I want to find which of 12 crystals of two elements has a density of states at the Fermi level of 0.587 states/eV per atom, within 0.030 states/eV per atom. I calculate the density of states at the Fermi level for one candidate at a time with AM05 in VASP. The table below gives the mean atomic mass of each candidate, which I already had.

| candidate | mean atomic mass (u) |
|---|---|
| NbN (WC type) | 53.46 |
| RhBi (NiAs type) | 155.94 |
| NbN (wurtzite) | 53.46 |
| NiCu (R-3m) | 61.12 |
| NiCu (WC type) | 61.12 |
| NiSi2 (I4/mmm) | 38.29 |
| ZrN (rock salt) | 52.62 |
| ScN (rock salt) | 29.48 |
| NiSi2 (fluorite) | 38.29 |
| NbN (rock salt) | 53.46 |
| RhSn (NiAs type) | 110.81 |
| NiCu (CsCl type) | 61.12 |

Previous results for crystals of two elements link a higher mean atomic mass with a higher density of states at the Fermi level in most cases, and I choose the next candidate with that in mind.

First run: NiCu (R-3m), with a density of states at the Fermi level of 0.780 states/eV per atom. The result is above the target, so I picked NiSi2 (I4/mmm), with a lower mean atomic mass of 38.29 u. Result: 0.573 states/eV per atom. Good enough: this crystal meets the target, and it took two runs.